Target: a band gap of 2.232 eV, within 0.100 eV, from a pool of 10 crystals that contain germanium. Each run covers one candidate, using G0W0@PBE in VASP. The structures had been relaxed beforehand with PBE+D3(BJ). Below, every candidate appears with its known mean atomic mass.

\begin{tabular}{lrr}
\hline
candidate & structure & mean atomic mass (u) \\
\hline
LaYGeI2 & R3m & 110.8 \\
MgGeO3 & P4mm & 29.0 \\
GeC & wurtzite & 42.3 \\
SiGeS4 & P-4m2 & 38.2 \\
GeSnSe2S2 & P3m1 & 68.9 \\
SiGeN2 & P3m1 & 32.2 \\
GeC & zinc blende & 42.3 \\
SiGeN2F2 & Cmmm & 27.8 \\
GeS2 & P4\_2/nmc & 45.6 \\
GeS2 & I-42d & 45.6 \\
\hline
\end{tabular}

Among crystals that contain germanium, a higher mean atomic mass has mostly gone with a smaller band gap in earlier results, and the search uses this as a guide.

We start with SiGeS4, which gives 2.645 eV.

With the result too high, we turn to GeS2 (P4_2/nmc), which has a higher mean atomic mass (45.6 u). Result: 2.243 eV.

Here the search ends, since this is the crystal that was looked for.